Search for a maximum zone-centre phonon frequency without LO shift target among crystals of space group R3m

This section searches 12 crystals of space group R3m for a maximum zone-centre phonon frequency without LO shift of 306.65 cm⁻¹ within 20.00 cm⁻¹, calculating one candidate after another with PET-OMAD-S in UPET 0.3.1. The mean atomic mass of each candidate is already known and is listed below.

<table>
<tr><th>candidate</th><th>mean atomic mass (u)</th></tr>
<tr><td>AlBP2</td><td>24.93</td></tr>
<tr><td>TiCdP2</td><td>55.56</td></tr>
<tr><td>Zn5Te2Se3</td><td>81.90</td></tr>
<tr><td>Hf6NbC4N3</td><td>89.57</td></tr>
<tr><td>MgGeN2</td><td>31.24</td></tr>
<tr><td>GaInBiAs</td><td>117.11</td></tr>
<tr><td>Al5B2Sb2As5</td><td>55.33</td></tr>
<tr><td>GaInSb2</td><td>107.02</td></tr>
<tr><td>ZrNb2Si2N5</td><td>40.32</td></tr>
<tr><td>Mg4TeSeS2</td><td>45.99</td></tr>
<tr><td>Ge4SnTe2S3</td><td>76.06</td></tr>
<tr><td>Si4Ge4SnC</td><td>53.36</td></tr>
</table>

Earlier results for crystals of space group R3m show that those with a higher mean atomic mass mostly have a lower maximum zone-centre phonon frequency without LO shift. This guides the choice of the next candidate. AlBP2 is calculated first. Its maximum zone-centre phonon frequency without LO shift is 697.23 cm⁻¹. Too high. Next: Ge4SnTe2S3, with a higher mean atomic mass (76.06 u). Result: 243.72 cm⁻¹. Since the value lies below the target, TiCdP2 is chosen for its lower mean atomic mass of 55.56 u. It yields 400.54 cm⁻¹. For the target of 306.65 cm⁻¹, the results so far and the search rule place the mean atomic mass of the wanted crystal between 55.56 u and 76.06 u. None of the untried candidates falls within these bounds. The nearest value found was 243.72 cm⁻¹, for Ge4SnTe2S3.